## Search over thickness of a hydrogen-capped film with (001) faces for the minimum direct gap of Si (diamond)

At which thickness of a hydrogen-capped film with (001) faces does Si (diamond) have a minimum direct gap of 1.034 eV, within 0.050 eV? To be answered by PBE calculations in VASP. Runs are available only at 5.5, 8.2, 10.9 and 13.7 Å.

Start at 5.5 Å. Result: 2.035 eV. Result of the first run is above the target. That run already sat at the limit of the range, so the search can only move one way. 8.2 Å gives 1.501 eV.

The last step helped but did not reach the target, so 10.9 Å is next. It gives 1.203 eV. Still short of the target. Further on at 13.7 Å gives 1.036 eV. That meets the tolerance. No further runs needed.